### Matching a chosen effective electron mass within a set of crystals that contain cadmium

Goal of this workflow: among 16 crystals that contain cadmium, find one whose effective electron mass is within 0.006 mₑ of 0.197 mₑ. The candidates are calculated one at a time in SIESTA at the AM05 level. The table below lists the band gap of each candidate, taken from earlier calculations.

| candidate | structure | band gap (eV) |
|---|---|---|
| Zn5CdO6 | Cm | 0.61 |
| MgCd4HgSe3S3 | Cm | 0.91 |
| MgCd4HgSeS5 | Cm | 1.17 |
| ZnCd3Te2Se2 | Amm2 | 0.59 |
| Cd2SiSnO6 | R3 | 0.72 |
| CdSiO3 | R32 | 1.63 |
| CsRbCd2Br6 | Fm-3m | 0.53 |
| Mg2Zn5CdO8 | Pm | 0.92 |
| CdPbSeS | R3m | 0.62 |
| Cd4SiGeO8 | P3m1 | 0.98 |
| NbVZnCdO7 | P1 | 2.74 |
| Ga2CdO4 | I-4 | 1.77 |
| MgCd3Te2Se2 | P3m1 | 0.61 |
| Zn4CdO5 | I-4m2 | 0.50 |
| CdZnS2 | P-4m2 | 1.60 |
| NaAlCd2Te4 | I-42m | 1.27 |

Among crystals that contain cadmium, a larger band gap has mostly gone with a larger effective electron mass in earlier results, and the search uses this to choose candidates.

To begin, we calculate ZnCd3Te2Se2 and obtain 0.066 mₑ. We need to go up, so we try Cd2SiSnO6, whose band gap of 0.72 eV is larger. The calculation gives 0.194 mₑ. That matches 0.197 mₑ within the tolerance, so this crystal is the one, found after two runs.